### Finding the share of Ge replaced by Si that gives Ge3N4 (P6_3/m) the wanted lattice parameter c

The goal is a lattice parameter c of 2.921 Å for Ge3N4 (P6_3/m), within 0.009 Å. We change the share of Ge replaced by Si and calculate the lattice parameter c with PBE, using the unnamed code. You can run the calculation at 0, 33.3, 66.7, 83.3 and 100 %, but at no other setting.

Run 1 is at 66.7 %. We get 2.985 Å. Too high. With only one run, the direction is unknown. So we try 100 % next and get 2.926 Å. That meets the target of 2.921 Å. No more runs are needed.